Finding the share of W replaced by Ta that gives W5Mo (Cmmm) the wanted distance to the site's neighbours

The question for W5Mo (Cmmm) is at which share of W replaced by Ta its distance to the site's neighbours reaches 2.783 Å, within 0.002 Å. I am answering it with PBE calculations in VASP. For this question I am limited to the settings 0, 5, 10 and 20 %, and I cannot place runs between them.

I started at 5 %, which gives 2.772 Å. The result lies below the target. To find out which way to go, I added a run at 10 %, with a result of 2.784 Å. Since this is within the tolerance, no further runs were needed.